This experiment searches 15 crystals of space group Pmma for a Debye temperature of 599.4 K, allowing 20.0 K either way. Each candidate is calculated separately with PBEsol, using the unnamed plane-wave code.

The following values of volume per atom come from earlier calculations on the candidates.

```
candidate	volume per atom (Å³)
CoW	12.69
VWB4	8.21
ZrTaN2	11.04
TaNbN2	10.44
TaNbPd2	16.15
SrCa	46.26
IrW	14.71
AlCuPd2	13.44
Li2ZnAl	14.63
RuW	14.54
TaMoN2	10.15
TaNbP2	15.72
VCrB4	7.56
ZrTaV4	15.26
SrCaGe2O6	10.72
```

Earlier results for crystals of space group Pmma show that those with a larger volume per atom mostly have a lower Debye temperature. This guides the choice of the next candidate.

1. The first run is for RuW and gives 344.5 K.
2. Because the last result falls short of the target, VCrB4 is taken next for its smaller volume per atom of 7.56 Å³. Its result is 1057.8 K.
3. The straight line through the two latest results reaches the target at a volume per atom near 12.05 Å³, so CoW, at 12.69 Å³ the nearest remaining choice, is calculated next. It gives 376.0 K.
4. A straight line through the last two results puts the target at a volume per atom of about 11.01 Å³. Of the remaining candidates, ZrTaN2 comes nearest (11.04 Å³), and it gives 577.1 K.
5. Since the value is too low, the next crystal should have a smaller volume per atom. The choice is TaMoN2, at 10.15 Å³, and it yields 594.3 K.

That is within the tolerance, so this is the crystal the search was meant to find.